## Picking out a crystal with the right effective electron mass from crystals of four elements

Our goal is a crystal with an effective electron mass of 0.598 mₑ, within 0.020 mₑ, chosen from 9 crystals of four elements. The calculations use PBE in VASP, and we run them for one candidate at a time. For each candidate, the band gap is already known from earlier calculations. The table that follows lists them.

```
candidate   structure  band gap (eV)
SrAgOF         P4/nmm            0.4
Li4ZnCd3P4      P-43m            0.8
ScAlIn2N4       I-42m            1.6
Sc2GaInO6       P-3m1            2.0
ZrHf2SnO8        Cmmm            2.7
ScAlGa2As4         Pm            0.6
CaNbAsO6         P312            2.3
Sr3MgNb2O9      P-3m1            2.8
ZnSnTeSe         P3m1            0.4
```

Earlier results for crystals of four elements show that those with a larger band gap mostly have a larger effective electron mass as well. We can use this to guide our choice among the candidates.

First we take Sc2GaInO6, for which the effective electron mass is 0.287 mₑ.

Too low, so next comes Sr3MgNb2O9 with a larger band gap of 2.8 eV, giving 0.694 mₑ.

If we draw a straight line through the last two results, it reaches the target at a band gap of roughly 2.6 eV. The closest remaining candidate is ZrHf2SnO8 (2.7 eV), which gives 0.599 mₑ.

This lies close enough to 0.598 mₑ, so the search ends with this crystal after three runs.